Search among crystals that contain tin for a given volume per atom

Among 11 crystals that contain tin, one with a volume per atom of 30.601 Å³, within 0.600 Å³, is sought. The volume per atom is obtained with PET-MAD-S 1.6 in UPET, one candidate per run.

The mean atomic mass is already known for every candidate and is listed below.

| candidate | structure | mean atomic mass (u) |
|---|---|---|
| Si3Ge9Sn4 | P3m1 | 75.80 |
| HfSi2Ge2SnN8 | Pm | 43.62 |
| NiCuPd2Sn4 | C2/m | 101.24 |
| PdSnSb2 | R3m | 117.16 |
| Cu3Au2PdSn6 | R3 | 116.94 |
| Sn2SN2 | P6_3/mmc | 59.50 |
| Sn6Te2SeS3 | C2/m | 95.22 |
| SnPb2TeSe2 | I4/mmm | 136.44 |
| ZnSn2Pb3Se6 | P4mm | 116.52 |
| HgSnPb2Te4 | P4/mmm | 155.51 |
| Si2GeSn | P2_1/m | 61.88 |

The choice is guided by earlier results for crystals that contain tin: a larger volume per atom is mostly found where the mean atomic mass is higher. Sn6Te2SeS3 is calculated first and gives 27.835 Å³. To bring the value up, ZnSn2Pb3Se6 is calculated next, with a higher mean atomic mass of 116.52 u. It yields 27.572 Å³. For ZnSn2Pb3Se6, the result departs from the rule of thumb and moves away from the target. Factors besides mean atomic mass play a role here. The search proceeds. To bring the value up, PdSnSb2 is calculated next, with a higher mean atomic mass of 117.16 u. It yields 30.449 Å³. At 30.449 Å³, PdSnSb2 reaches the target. In total, three runs were needed.